Among 10 crystals that contain niobium, the aim is a minimum direct gap of 2.01 eV within 0.06 eV. Candidates are calculated one after another with PBE in PySCF. With PBEsol, the crystal structures had been relaxed prior to the calculations reported here. Below, each candidate appears with its known mean atomic mass.

```
candidate     structure  mean atomic mass (u)
Ba2NbAlO6        P4/mmm                    49
LiNbO3             P4mm                    30
KNbO3              P4mm                    36
NbInO4            P-4m2                    45
NbFeSb     half-Heusler                    90
ScNbO4            P-4m2                    34
Li2TaNbO6          I4mm                    38
TaNbCu6S8         P-42m                    57
RbNbO3             P4mm                    45
KNbO3               R3m                    36
```

In earlier results for crystals that contain niobium, those with a higher mean atomic mass were mostly the ones with a smaller minimum direct gap. This is used to pick the next candidate.

For LiNbO3, the first candidate, the result is 2.61 eV. For NbInO4, chosen for its higher mean atomic mass of 45 u after a result that was too high, the calculation gives 2.29 eV. Next is TaNbCu6S8, with a mean atomic mass of 57 u, closest among the remaining candidates to the estimate of 58 u from a straight line through the last two results. It gives 1.97 eV. With this crystal found, the search is complete after three runs.